Which of 10 crystals that contain carbon had a density of 6.699 g/cm³, within 0.200 g/cm³? To find out, we calculated the density of one candidate at a time, using r2SCAN in the unnamed code. The table below lists the mean atomic mass of each candidate, which was already known before the search.

```
candidate            mean atomic mass (u)
Ge4C (I-4m2)                         60.5
Sn2C (antifluorite)                  83.1
Ta2Al3C4 (P6_3/mmc)                  54.5
Si3GeC2 (P3m1)                       30.2
Ge3SnC4 (C2/m)                       48.1
Si4GeC3 (Amm2)                       27.6
Fe4C3O (R-3m)                        34.4
NbCrC2 (P-6m2)                       42.2
HfTa3C4 (I4/mmm)                     96.2
TiTaAlC (P6_3mc)                     67.0
```

We used a trend seen in earlier results for crystals that contain carbon: those with a higher mean atomic mass mostly had a higher density. This guided which candidate we picked. We began with HfTa3C4 and obtained a density of 14.021 g/cm³. The last value was too high, so we looked for a lower mean atomic mass. With 42.2 u, NbCrC2 fit, and it gave 7.073 g/cm³. We drew a straight line through the last two results. It reached the target at a mean atomic mass of about 39.3 u, so we took Fe4C3O, the closest remaining candidate at 34.4 u. It gave 6.806 g/cm³. Its result fell within the tolerance of the target, and we ended the search after three runs.